Search over biaxial strain in the (0001) plane for a target mean nearest-neighbour distance in MoN (P6_3mc)

This search fixes the biaxial strain in the (0001) plane for which MoN (P6_3mc) reaches a mean nearest-neighbour distance of 2.1473 Å, give or take 0.0007 Å. Calculations: PET-OMAD-S, UPET. We can run the calculations only at -2, -1, 0, +1 and +2 %.

The run at 0 % gives 2.1496 Å. So far the value is too high, and stretching a crystal usually moves its atoms apart. This points to −1 % as the next setting. It gives 2.1468 Å. The result falls within the tolerance, and the search ends.